The goal is a crystal with a density of 8.09 g/cm³. A deviation of up to 0.20 g/cm³ is accepted. There are 14 crystals that contain arsenic to choose from. We calculate them one by one with LDA in SIESTA 5.4.2.

The mean atomic mass of each candidate is already known. The table lists it.

```json
[
  {"candidate": "InTlAs2", "structure": "P4/mmm", "mean atomic mass (u)": 117},
  {"candidate": "AlGa2As3", "structure": "Imm2", "mean atomic mass (u)": 65},
  {"candidate": "GaIn2As3", "structure": "P-3m1", "mean atomic mass (u)": 87},
  {"candidate": "NiAsSe3", "structure": "C2/m", "mean atomic mass (u)": 74},
  {"candidate": "IrAs", "structure": "NiAs type", "mean atomic mass (u)": 134},
  {"candidate": "AlIn3AsP3", "structure": "R3m", "mean atomic mass (u)": 67},
  {"candidate": "Ga3As2N", "structure": "Cmc2_1", "mean atomic mass (u)": 62},
  {"candidate": "Mg3As2", "structure": "P-3m1", "mean atomic mass (u)": 45},
  {"candidate": "B2AsN", "structure": "P3m1", "mean atomic mass (u)": 28},
  {"candidate": "MgSiAsP", "structure": "I2_12_12_1", "mean atomic mass (u)": 40},
  {"candidate": "In3As2P", "structure": "C222_1", "mean atomic mass (u)": 88},
  {"candidate": "InBAs2", "structure": "P-4m2", "mean atomic mass (u)": 69},
  {"candidate": "Mg4AsBr4Cl", "structure": "P-6", "mean atomic mass (u)": 53},
  {"candidate": "BeSiAs2", "structure": "R3m", "mean atomic mass (u)": 47}
]
```

The choice follows a trend seen in earlier results for crystals that contain arsenic. Those with a higher mean atomic mass mostly have a higher density.

1. Ga3As2N is calculated first. It gives 5.80 g/cm³.
2. This lies below the target. We therefore try In3As2P, whose mean atomic mass is higher, at 88 u. Its result is 5.40 g/cm³.
3. In3As2P does not follow the rule of thumb. Its result is further from the target. Other factors besides the mean atomic mass must matter. We go on. Since the result is too low, InTlAs2 comes next. Its mean atomic mass of 117 u is higher. The calculation gives 8.16 g/cm³.

This is the crystal that was looked for. The search took three runs.